The aim of this search is to identify, among 11 crystals that contain bismuth, one whose shear modulus equals 28.4 GPa to within 2.0 GPa. Each candidate was calculated individually with SevenNet 0.13.0 at the SevenNet-0 level.

Each candidate's volume per atom is already known from earlier calculations, and the values are tabulated as follows.

\begin{tabular}{lr}
\hline
candidate & volume per atom (Å³) \\
\hline
LiMgBi (half-Heusler) & 24.05 \\
BiSb3Te4Se2 (Pm) & 32.48 \\
LaScAlBiO6 (R3) & 13.39 \\
Sc4GaInBi2N8 (Cmmm) & 12.81 \\
Bi4SbIO4 (C2/m) & 21.86 \\
AlFeBi2O6 (R3) & 11.97 \\
In2Au3SnBi3 (P3m1) & 27.73 \\
ScTiBi2O6 (R3) & 13.43 \\
AlIn3Bi2P2 (P1) & 30.90 \\
In2Co3Bi2 (C2/m) & 19.23 \\
ZnCdSi2Bi4 (I-4) & 33.18 \\
\hline
\end{tabular}

Previous results for crystals that contain bismuth show a general tendency for the shear modulus to be lower when the volume per atom is larger, and candidates were chosen with this in mind.

Starting with Sc4GaInBi2N8, the calculated shear modulus is 84.4 GPa.

Since the result is too high, a candidate with a larger volume per atom was selected, namely AlIn3Bi2P2 (30.90 Å³), which gives 12.0 GPa.

From the last two results, a linear estimate gives a volume per atom of approximately 26.80 Å³. Among the candidates not yet calculated, In2Au3SnBi3 (27.73 Å³) is nearest, and its value is 7.2 GPa.

For In2Au3SnBi3, the value departs from the target instead of approaching it. The volume per atom alone therefore does not account for the trend. Since the result is too low, a candidate with a smaller volume per atom was selected, namely Bi4SbIO4 (21.86 Å³), which gives 18.5 GPa.

The last two results, connected by a straight line, point to a volume per atom of around 16.72 Å³. Of those remaining, In2Co3Bi2 lies nearest at 19.23 Å³ and yields 29.7 GPa.

This crystal is therefore the one sought, and the search ends here.